## The band gap of Mo2SeS3 (single layer) as a function of strain along a shortest lattice vector under uniaxial stress: locating a target value

This protocol describes a search for the strain along a shortest lattice vector under uniaxial stress at which the band gap of Mo2SeS3 (single layer) equals 1.749 eV within 0.009 eV. All runs use PBE in PySCF. Structural relaxation was done beforehand, with PBEsol. No settings other than -2.4, -1.2, 0, +1.2 and +2.4 % can be used for a run.

The first run, at +1.2 %, gives 1.699 eV.

That is too low. With one run we cannot tell which way to go, so a second run is made at +2.4 %. It gives 1.591 eV.

Since the result moved away from the target, we switch sides and run at 0 %, which yields 1.750 eV.

That is close enough to the target, and no further run is needed.

For reference, interpolation between the runs gives about +0.02 % for exactly 1.749 eV.